The aim is to find the biaxial strain in the (0001) plane at which Al4Te2SeS (P3m1) has a volume per atom of 26.17 Å³, to within 0.10 Å³. Each run uses r2SCAN+D4 in VASP. No setting other than -3, -1.5, 0, +1.5 and +3 % is available for a run.

The search begins at +3 %, which gives 28.50 Å³. The current result is too high, and stretching a crystal usually gives it more volume. This points to +1.5 % as the next setting. The run there gives 27.94 Å³. A straight line through the last two runs reaches the target at about -3.2 %. The nearest available setting is -3 %, which gives 26.16 Å³. The target was 26.17 Å³. This result is within the tolerance, so no further run is needed.

For reference, the runs are tabulated below in the sequence in which they were carried out.

\begin{tabular}{lr}
\hline
strain (\%) & volume per atom (Å³) \\
\hline
3 & 28.50 \\
1.5 & 27.94 \\
-3 & 26.16 \\
\hline
\end{tabular}